Among 12 crystals that contain carbon, the task is to identify a crystal whose density equals 12.2 g/cm³ within 0.3 g/cm³. Each candidate in turn is calculated with PBEsol in VASP.

Each candidate's mean atomic mass is known from the outset and is listed below.

| candidate | structure | mean atomic mass (u) |
|---|---|---|
| Ta3WSi4C8 | I-4m2 | 58 |
| ZrSi4C5 | R3m | 26 |
| TiTa2NbC4 | P2/m | 69 |
| Hf2WMo2C5 | R-3m | 79 |
| SnC | NiAs type | 65 |
| SiSn2C3 | Cm | 50 |
| Ge5C | I-4m2 | 63 |
| CaAl2C2 | P-3m1 | 24 |
| Sc3ZrB2C4 | Amm2 | 30 |
| MoGe2C3 | P6_3mc | 46 |
| Hf2RuC | P6_3/mmc | 118 |
| ZrTaWC3 | P3m1 | 82 |

Earlier results suggest a useful rule for crystals that contain carbon: where the mean atomic mass is higher, the density is mostly higher as well. The search followed this rule in choosing candidates. For CaAl2C2, the first candidate, the density is 3.1 g/cm³. This is too low, so a crystal with a higher mean atomic mass is tried next: Hf2WMo2C5, whose mean atomic mass is 79 u. It gives 12.0 g/cm³. This crystal is therefore the one that was sought, found after two runs.